## Worked example: the strain along [100] under uniaxial stress at which Zr2Ti2CrN5 (Immm) reaches a given volume per atom

We wish to know the strain along [100] under uniaxial stress at which the volume per atom of Zr2Ti2CrN5 (Immm) comes to 10.467 Å³, give or take 0.010 Å³. Calculations with PBEsol, carried out in VASP, will settle the question. The settings at which a run can be made are 0, +1.5, +3 and +4.5 %, and none besides.

The opening run is made at +1.5 %, and it returns 10.395 Å³. As the current value is too low and stretching a crystal usually gives it more volume, the search moves to +4.5 %. This gives 10.551 Å³. From a linear estimate, about +2.9 % should hit the target. The closest available setting is +3 %, and its result is 10.473 Å³. We are within the tolerance, so the search is complete.